For Zn2SeS (P3m1), the biaxial strain in the (0001) plane is sought that gives a density of 4.52 g/cm³, with a tolerance of 0.01 g/cm³. All runs use PET-OMat-S in UPET. No setting other than -1, 0, +1 and +2 % can be used in the runs.

Starting at −1 %, the calculation yields 4.65 g/cm³. At this stage the result is too high, and stretching a crystal usually lowers its density. Setting 0 % is therefore run next. It gives 4.59 g/cm³. Estimate (straight line through the last two runs): about +1.2 %. Next run at +1 %, nearest available. Result: 4.52 g/cm³. That lies within the tolerance, and no further runs are needed.

For reference, the complete set of runs is given below in the order of execution.

| strain (%) | density (g/cm³) |
|---|---|
| −1 | 4.65 |
| 0 | 4.59 |
| 1 | 4.52 |